Which of 12 crystals of space group Pm has a minimum direct gap of 0.66 eV, to within 0.10 eV, is determined by calculating one candidate after another with r2SCAN+D3(BJ) in VASP. The structures used here were obtained from a previous relaxation with PBEsol. Known values of the mean atomic mass are collected for every candidate in the table below.

```
candidate    mean atomic mass (u)
Mg3HgSe4                    73.67
ZnSiH2O4                    19.93
AlGaIn2Sb4                 101.67
Zn3HgSe4                    89.08
CdSiH2O4                    25.81
RbLiH2O2                    21.07
Al5GaSb3As3                 66.22
HgSiH2O4                    36.84
Cd3HgSe4                   106.71
CsLiH2O2                    28.98
Cd4Se3S                     89.83
Ga4As3P                     66.83
```

In earlier results for crystals of space group Pm, the mean atomic mass and the minimum direct gap mostly change in opposite directions. This relation, limited to crystals of space group Pm, served as a guide in the search.

The first candidate is ZnSiH2O4, for which a minimum direct gap of 4.28 eV is obtained. This result is too high, so a crystal with a higher mean atomic mass is taken next: Cd3HgSe4, with a mean atomic mass of 106.71 u. It gives 0.62 eV. This crystal is thus the one sought, and no further candidates were calculated. In total, two runs were made.